### Searching over the thickness of a film with (110) faces for a wanted band gap of RbBr (CsCl type)

This search concerns RbBr (CsCl type). We want its band gap to come to 3.713 eV, within 0.004 eV, by choosing the thickness of a film with (110) faces. Each setting is calculated with PBEsol in Quantum ESPRESSO. Settings in between cannot be run. The allowed settings are 8.6, 11.5, 14.4 and 17.3 Å.

The first run is at 8.6 Å. It gives 3.631 eV. The first run used the setting at one end of the range, and its result was too low. Only settings on one side of it are left. The next run uses 11.5 Å. It gives 3.700 eV. The last step went the right way but not far enough. So we go further, to 17.3 Å. It gives 3.716 eV. The tolerance is met. The search took three runs in total.